Which of 10 point defects in crystals that contain scandium has a substitution energy of 1.911 eV, within 0.200 eV? The substitution energy is calculated with PBE in Quantum ESPRESSO 7.5, one candidate at a time. Earlier calculations give the following values of change in volume per atom for the candidates.

```
candidate   crystal structure                      defect  change in volume (%)
Sc4InN5                  C2/m  Se-doped, cell of 30 atoms                  4.94
ScInO3                    R32  Ge-doped, cell of 40 atoms                 -0.53
Sc5AlN6                  C2/m   C-doped, cell of 24 atoms                  0.94
ScHf3                P6_3/mmc  Zr-doped, cell of 24 atoms                  0.04
Sc4Ir7Si6               Im-3m  Sb-doped, cell of 34 atoms                  1.80
YSc2N3                   C2/m  Ti-doped, cell of 24 atoms                 -1.82
Sc3GaN4                  Pmm2  Cd-doped, cell of 32 atoms                  1.81
ScAl2N3                 P-3m1   C-doped, cell of 36 atoms                  0.75
Y2Sc3In2N7               Imm2  Zr-doped, cell of 28 atoms                 -0.55
Sc2InN3                 P-3m1  Si-doped, cell of 24 atoms                  6.75
```

As a guide, earlier data on point defects in crystals that contain scandium show that the substitution energy is mostly higher for those whose change in volume per atom is larger.

For Se-doped Sc4InN5, the first candidate, the substitution energy comes out as 2.531 eV. With the result too high, the search turns to a smaller change in volume per atom. Cd-doped Sc3GaN4, with 1.81 %, gives 1.958 eV. This matches the target within the tolerance, so this crystal is the one sought.